Solving for pressure at a prescribed volume per atom of HfO2 (P4_2/nmc)

We seek the pressure that brings the volume per atom of HfO2 (P4_2/nmc) to 10.456 Å³, within 0.020 Å³, using PET-OMAD-S calculations in UPET 0.3.1. Runs can be made only at 0, 2.5, 5 and 7.5 GPa.

First run, at 5 GPa: 10.584 Å³.

It is known that pressure lowers the volume per atom. With the value too high, the search moves to 7.5 GPa, which gives 10.466 Å³. The target is 10.456 Å³, and this result is within the tolerance. Total: two runs.